We have 9 aluminium-doped crystals that contain carbon and want one with a substitution energy of 1.7 eV, give or take 0.1 eV. The substitution energy is obtained from r2SCAN calculations in GPAW, for one candidate after another.

From earlier calculations, the candidates have these values of change in volume per atom:

```
candidate  crystal structure                      defect  change in volume (%)
HfSiC2                   R3m  Al-doped, cell of 28 atoms                  0.99
GeC                     P3m1  Al-doped, cell of 30 atoms                  0.19
WSiC2                 P6_3mc  Al-doped, cell of 32 atoms                  1.02
SiC                   P6_3mc  Al-doped, cell of 32 atoms                  1.03
Si4GeC                  P3m1  Al-doped, cell of 24 atoms                 -0.64
C                    diamond  Al-doped, cell of 54 atoms                  3.48
Si4GeC3                 Pmm2  Al-doped, cell of 32 atoms                 -0.05
SnC              zinc blende  Al-doped, cell of 32 atoms                 -1.58
ZrSiC2                   R3m  Al-doped, cell of 28 atoms                  1.01
```

In earlier results for aluminium-doped crystals that contain carbon, candidates with a larger change in volume per atom have mostly had a higher substitution energy, which points the search in a useful direction.

The first candidate is Al-doped SnC, with a substitution energy of -0.8 eV.

Too low. The next candidate, Al-doped Si4GeC3, has a larger change in volume per atom (-0.05 %) and gives -1.4 eV.

The result for Al-doped Si4GeC3 moved away from the target, against the rule of thumb, so the change in volume per atom is evidently not all that counts. We continue the search. To bring the value up, we pick Al-doped WSiC2, whose change in volume per atom of 1.02 % is larger. This yields -0.1 eV.

Since this falls short, we choose a candidate with a larger change in volume per atom, namely Al-doped SiC (1.03 %). Its result is 1.7 eV.

This is the crystal we were looking for, and the search ends here.